At which pressure does the volume per atom of KAuSeO6 (P312) reach 13.6 Å³, within 0.1 Å³? Calculations with SevenNet-0 in SevenNet answer this. Sampling is restricted to 0, 4, 8 and 12 GPa, with nothing in between.

A first calculation at 0 GPa returns 15.8 Å³. It is known that pressure lowers the volume per atom. With the current value too high, that points to 8 GPa, and the run there gives 13.6 Å³. The target of 13.6 Å³ is met within the tolerance, and the search is complete after two runs.